### Search among crystals of space group R3c for a crystal with a given effective hole mass

This search looked for a crystal among 11 crystals of space group R3c whose effective hole mass was 1.9 mₑ to within 0.1 mₑ. Each candidate was calculated separately with PBEsol in VASP.

For each candidate, band gap was available from earlier calculations and is shown here.

| candidate | band gap (eV) |
|---|---|
| AlInC3N6 | 2.35 |
| AlInO3 | 2.40 |
| K3SbS3 | 2.55 |
| Ag3AsS3 | 0.82 |
| ZnGeO3 | 1.66 |
| Li3BiSe3 | 2.03 |
| LiTaS3 | 0.59 |
| Cu3AsS3 | 0.89 |
| ZrCdO3 | 2.58 |
| Au3AsS3 | 1.17 |
| Li3BiTe3 | 1.40 |

In earlier results for crystals of space group R3c, a larger effective hole mass was mostly found where the band gap was larger. This trend guided the search.

1. For the first candidate, LiTaS3, the calculated effective hole mass was 0.6 mₑ.
2. The result was below the target, so the next candidate had a larger band gap. This was ZnGeO3 (1.66 eV), which gave 2.4 mₑ.
3. A straight line through the last two results gave about 1.36 eV for the band gap at the target. The candidate left closest to this was Li3BiTe3, at 1.40 eV, and it gave 0.6 mₑ.

Outcome of the search: no match. Following the results and the rule used to choose candidates, the band gap of the wanted crystal was expected to lie between 1.40 eV and 1.66 eV. No untried candidate was in that window. The closest value, 2.4 mₑ, came from ZnGeO3.